This search looks for the biaxial strain in the (001) plane at which the in-plane stress of GePb5O8 (P-1) comes to 1.4 GPa, within 0.3 GPa. Each run uses r2SCAN+rVV10 in VASP. Only the values -2, -1, +1 and +2 % can be sampled in the calculations.

At +2 %, the first run gives 2.8 GPa. The value so far is too high. We know that more stretching needs more tensile stress. The next run therefore used -1 %. It gave -1.5 GPa. A linear estimate from the last two runs puts the target near +1.0 %. The closest setting is +1 %. It gives 1.5 GPa. The value is within the tolerance. No further runs are needed. The search took three runs.